This search uses optB88-vdW in CP2K 2026.2 to find out at which biaxial strain in the (0001) plane the effective hole mass of NaCNO (R3m) comes to 2.43 mₑ, within 0.01 mₑ. For the record, r2SCAN was used to relax the crystal structures before these values were calculated. For this, the options are -1, 0, +1 and +2 %, with nothing outside that list.

The first run, at 0 %, gives 2.39 mₑ. The result falls short of the target. To see which way to go, a second run at -1 % follows, giving 2.34 mₑ. Drawing a straight line through the last two results puts the target near +0.8 %. We run the nearest available setting, +1 %, and get 2.43 mₑ. The run at +1 % gives 2.43 mₑ and meets the target. The search took three runs in total.